Exercise: adjusting the pressure to set the Fermi velocity of VMnSbAs (P3m1)

We look for the pressure that brings the Fermi velocity of VMnSbAs (P3m1) to 2.290 ×10⁵ m/s, with a tolerance of 0.006 ×10⁵ m/s, using PBEsol calculations in VASP. The set of available settings is limited to 0, 2, 4 and 6 GPa.

Starting at 0 GPa, we obtain 2.131 ×10⁵ m/s. At the extreme setting the value is too low. With no setting further out to try, the search has to continue on the opposite side, and 2 GPa is the next candidate. Its result is 2.213 ×10⁵ m/s. A straight line through the last two runs reaches the target at about 3.9 GPa. The nearest available setting is 4 GPa, which gives 2.275 ×10⁵ m/s. Not far enough yet, so the next run goes further, to 6 GPa. The result is 2.291 ×10⁵ m/s. The target of 2.290 ×10⁵ m/s is met within the tolerance, and the search ends here.